Searching crystals that contain molybdenum for a given formation energy

The task in this entry is to find, among 13 crystals that contain molybdenum, one whose formation energy is -0.31 eV/atom within 0.03 eV/atom. Each candidate is calculated separately with r2SCAN+D3(BJ) in VASP. From earlier calculations, the candidates have the volumes per atom shown here.

```
candidate          volume per atom (Å³)
WMoSe3S (Cm)                       19.9
WMoSeS3 (Pm)                       18.5
MoTeSe (C2/m)                      23.1
VMo3Te5S3 (Pm)                     22.4
WMo2Te3Se3 (Cm)                    22.8
WMo3Se2S6 (Imm2)                   18.6
MoTe2 (P2_1/m)                     25.6
Mo2Te3Se (Pm)                      24.5
WMoSe3S (Pm)                       19.9
MoTeS (P6_3mc)                     21.1
ZrHfMo2S8 (Pm)                     19.8
ReMoTe2S2 (P-6m2)                  21.6
TaMo3S8 (P-6m2)                    18.2
```

In earlier results for crystals that contain molybdenum, crystals with a larger volume per atom mostly had a higher formation energy. I rely on this when picking the next candidate.

For WMoSeS3, the first candidate, the result is -0.94 eV/atom. Too low. I therefore pick MoTeSe, whose volume per atom is larger at 23.1 Å³, and obtain -0.52 eV/atom. On a straight line through the last two results the target lies at a volume per atom of about 25.4 Å³, so I go to MoTe2, which comes nearest among the rest at 25.6 Å³. It yields -0.29 eV/atom. So this is the crystal the search was meant to find.